Which of 14 crystals of three elements has a density of 6.47 g/cm³, to within 0.30 g/cm³? To answer this, the density is calculated for one candidate at a time, with PET-OMAD-S in UPET.

As a guide, the table below shows the mean atomic mass of each candidate, known beforehand.

| candidate | mean atomic mass (u) |
|---|---|
| Cs2SiF6 (Fm-3m) | 45.32 |
| TaNbP2 (C2) | 83.95 |
| Ti3Ta2Al11 (P4mm) | 50.14 |
| SrPdTe (I4_1md) | 107.21 |
| Mg2AsBr (P-6m2) | 50.86 |
| Na2AuAs (Cmcm) | 79.47 |
| Co2IrSi3 (P4/mmm) | 65.72 |
| HfNb4C3 (P6_3/mmc) | 73.27 |
| AgPtRh3 (R3m) | 122.34 |
| Ba2HN (R-3m) | 72.42 |
| TaAlO4 (C2/m) | 45.32 |
| Cu3SbTe4 (P-43m) | 102.85 |
| Mg6GaSb (P-6m2) | 42.16 |
| Zn5Se2S3 (I-4m2) | 58.10 |

For crystals of three elements, previous results indicate that the density is mostly higher where the mean atomic mass is higher. The search makes use of this when choosing the next crystal.

For the first candidate, AgPtRh3, the density comes out at 14.15 g/cm³. Since the value exceeds the target, the next candidate should have a lower mean atomic mass. This is Zn5Se2S3, at 58.10 u, which yields 4.72 g/cm³. Assuming a straight line through the last two results gives an estimated mean atomic mass of 70.02 u. Of the candidates still open, Ba2HN, with 72.42 u, is closest. It gives 5.19 g/cm³. From the last two results, a straight line suggests a mean atomic mass of about 111.42 u. The remaining candidate closest to this is SrPdTe (107.21 u), giving 6.72 g/cm³. This is the crystal that was sought, so the search stops after four runs.